**Determination of the strain along [001] under uniaxial stress at which MgMnTe2 (P-4m2) attains a given volume per atom**

The question to be answered is at which strain along [001] under uniaxial stress the volume per atom of MgMnTe2 (P-4m2) reaches 32.80 Å³, within 0.01 Å³. It is answered by calculations with PBE in the unnamed plane-wave code. Calculations can be carried out at the following settings only: -1.2, 0, +1.2 and +2.4 %.

A starting value of 32.65 Å³ is obtained at 0 %. The next setting is fixed by the observation that stretching a crystal usually gives it more volume. As the present value is too low, the run is made at +2.4 %. It gives 32.79 Å³. This value is accepted, as it lies within the tolerance of the target.